Our aim is to find the share of Zn replaced by Mg at which ZnO (rock salt) has a mean nearest-neighbour distance of 2.1131 Å, within 0.0020 Å. To this end we carry out a series of PBEsol calculations in VASP. We should keep in mind that runs are possible only at 0, 25, 50, 75 and 100 %.

The first run, at 25 %, gives 2.1302 Å. The value is above the target, but from one run alone we cannot tell in which direction to go. A second run at 50 % gives 2.1193 Å. A linear estimate from the last two runs places the target near 64 %. The nearest setting we can use is 75 %, and there the calculation gives 2.1141 Å. Since this is within the tolerance of the target, the search ends at this point.

To summarise the procedure, the table lists every run described so far, in the sequence in which it was performed.

\begin{tabular}{lr}
\hline
share replaced (\%) & mean nearest-neighbour distance (Å) \\
\hline
25 & 2.1302 \\
50 & 2.1193 \\
75 & 2.1141 \\
\hline
\end{tabular}